At which biaxial strain in the (0001) plane does the mean nearest-neighbour distance of MgGeN2 (P3m1) reach 1.898 Å, within 0.001 Å? Calculations with PBEsol in VASP should answer this. The choice is limited to 0, +1, +2 and +3 %. Settings in between can't be run.

Run one is at 0 % and yields 1.875 Å. We are too low at the moment. Since stretching a crystal usually moves its atoms apart, +2 % is the sensible next step. It comes out at 1.890 Å.

A straight line through the last two runs reaches the target at about +3.1 %. The nearest available setting is +3 %, which gives 1.898 Å. This meets the target, and we stop.

Here are the runs from this text, listed in order.

```
strain (%)  mean nearest-neighbour distance (Å)
0                                         1.875
2                                         1.890
3                                         1.898
```